Screening crystals of two elements for a target Debye temperature

I search 10 crystals of two elements for a Debye temperature of 425 K, within 30 K, calculating each candidate in turn with PBEsol in VASP. Below, each candidate is listed with its mean atomic mass, which I already have.

| candidate | structure | mean atomic mass (u) |
|---|---|---|
| Ni3Ru | Cu3Au type | 69 |
| SiC | P6_3mc | 20 |
| Al3Sn | Cmmm | 50 |
| Al3Cu | C2/m | 36 |
| MgO | wurtzite | 20 |
| Mg3Cd | Cu3Au type | 46 |
| VCr | CsCl type | 51 |
| MnAu3 | Cu3Au type | 161 |
| MgB2 | P6/mmm | 15 |
| CoGe | CsCl type | 66 |

The choice follows what earlier results show for crystals of two elements, namely that the Debye temperature tends to fall as the mean atomic mass rises.

For Al3Sn, the first candidate, the Debye temperature comes out as 197 K. Too low, so I move to a lower mean atomic mass and pick SiC (20 u). The result is 1145 K. A linear estimate from the last two results gives a mean atomic mass of roughly 43 u. The closest remaining candidate is Mg3Cd (46 u), which yields 262 K. A straight line through the last two results puts the target at a mean atomic mass of about 41 u. Of the candidates left, Al3Cu comes nearest, with 36 u, and it gives 427 K. With this crystal the search is complete after four runs.